Among 12 films that contain indium, we look for one with a work function of 3.91 eV within 0.03 eV. PBE calculations in SIESTA handle one candidate after the other. From earlier calculations, the mean nearest-neighbour distance of every candidate is known:

```
candidate       crystal structure                     film  mean nearest-neighbour distance (Å)
In2SbAs(11-20)               R-3m                    4.1 Å                               2.7428
InSn4(001)                      –   8 Å, In at the surface                               3.0961
In2Pt(111)           antifluorite                    7.5 Å                               2.8141
InBi(110)             zinc blende                   19.4 Å                               2.9663
ScInN2(110)                P4/mmm                   11.5 Å                               2.2593
In2Ag(0001)                     –   7 Å, In at the surface                               2.8521
AlInCu6(111)                    –   8 Å, In at the surface                               2.5805
Y2In3Pd3(111)                   –  11 Å, Pd at the surface                               2.8777
InAuSn(110)                  C2/m                   10.7 Å                               2.8554
Al4In2Ni3(001)                  –  12 Å, In at the surface                               2.6042
InAu2Ge3(311)                   –   8 Å, In at the surface                               2.6628
In3Ru(001)               P4_2/mnm                   10.8 Å                               2.7259
```

Earlier results for films that contain indium show that those with a larger mean nearest-neighbour distance mostly have a smaller work function. This guides the choice among the candidates.

We start with Al4In2Ni3(001), whose work function comes out as 4.29 eV. To bring the value down, the next candidate is In2Pt(111), with a larger mean nearest-neighbour distance of 2.8141 Å. It gives 3.92 eV. The result falls within the tolerance of the target, so this crystal is the one sought, found after two runs.